**Searching crystals of four elements for a given longitudinal speed of sound**

Target: a longitudinal speed of sound of 6.72 km/s, within 0.10 km/s. Candidates: 10 crystals of four elements. Each is calculated in turn with PBE+D4 in CP2K.

Each candidate's volume per atom is already known from earlier calculations, as listed below.

| candidate | structure | volume per atom (Å³) |
|---|---|---|
| Al3SbAsP | Cm | 23.802 |
| CdHgTeS | Pmm2 | 30.299 |
| Al3BSb2As2 | Amm2 | 23.242 |
| AlIn2AsP2 | P3m1 | 24.744 |
| InBPN | P3m1 | 13.829 |
| NaSrIn3P4 | P-43m | 27.739 |
| In4SbAsP2 | P-4m2 | 28.763 |
| NaCaIn3P4 | P-43m | 26.399 |
| BaInIO2 | Cmcm | 26.060 |
| Zn3HgSe2S2 | P3m1 | 22.798 |

Earlier results for crystals of four elements suggest that a larger volume per atom usually comes with a lower longitudinal speed of sound. The search uses this.

1. First: Zn3HgSe2S2. Result: 4.10 km/s.
2. The last result is too low. A smaller volume per atom points to InBPN (13.829 Å³), which gives 6.74 km/s.

This is the crystal that was looked for, so the search ends.